We looked for a crystal with an effective electron mass of 0.975 mₑ, within 0.040 mₑ, among 10 crystals of space group R3m. Each candidate was calculated in turn with WC in SIESTA. Previous calculations supplied the band gap of all candidates, which are set out in the following table.

| candidate | band gap (eV) |
|---|---|
| KNbO3 | 1.84 |
| Al5Sb4As | 0.44 |
| ScZnInO4 | 1.83 |
| ZrTiPb2O6 | 2.49 |
| BaTiO3 | 2.18 |
| Zn5Se4S | 1.43 |
| Mg2ZnCdO4 | 1.51 |
| Mg3CdSeS3 | 2.40 |
| SrHfO2F2 | 4.61 |
| KClO3 | 4.51 |

For crystals of space group R3m, earlier work had found that the effective electron mass tended to be larger when the band gap was larger. This served as a guide in choosing candidates.

1. The first candidate was Mg2ZnCdO4, whose effective electron mass came out at 0.246 mₑ.
2. The value lay below the target. The next candidate therefore had a larger band gap: ZrTiPb2O6, with 2.49 eV, which gave 0.959 mₑ.

This crystal matched the target, and the search was complete after two runs.